**Longitudinal speed of sound among crystals of three elements**

Task: pick out, from 14 crystals of three elements, one with a longitudinal speed of sound of 2.862 km/s (within 0.200 km/s). The longitudinal speed of sound comes from MACE-MPA-0 runs in MACE, one crystal per run. The table below gives the known mean atomic mass of each candidate.

| candidate | mean atomic mass (u) |
|---|---|
| HfTiC2 (P4/mmm) | 62.59 |
| Al3AsP2 (Imm2) | 36.30 |
| CoPt2Rh (C2/m) | 138.00 |
| MnCdTe2 (C2/m) | 105.64 |
| MgCdTe2 (P-3m1) | 97.98 |
| TaMoC2 (P-3m1) | 75.23 |
| Si5GeSn2 (Cm) | 56.31 |
| Li2LuMg (Heusler) | 53.29 |
| HfTiS4 (P2_1/m) | 59.10 |
| Pb2SeS (P4/mmm) | 131.36 |
| TaCrH (Amm2) | 77.98 |
| AuPdSn8 (C222) | 125.31 |
| ZrTi2N3 (C2/c) | 38.16 |
| NbCo2Cu (P3m1) | 68.58 |

For crystals of three elements, earlier results link mean atomic mass and longitudinal speed of sound. Where the mean atomic mass is higher, the longitudinal speed of sound is mostly lower. That steers the search. Our first choice is Li2LuMg. The calculation gives 3.632 km/s. A higher mean atomic mass should bring the value down. So we try NbCo2Cu, at 68.58 u. The result is 4.800 km/s. This goes the wrong way. NbCo2Cu breaks the rule of thumb, which shows that the mean atomic mass alone does not decide. The search continues. A higher mean atomic mass should bring the value down. So we try MnCdTe2, at 105.64 u. The result is 3.305 km/s. The last two results, joined by a straight line, point to a mean atomic mass of roughly 116.62 u. Next: AuPdSn8 (125.31 u), result 2.824 km/s. So this crystal is the one sought. We stop here.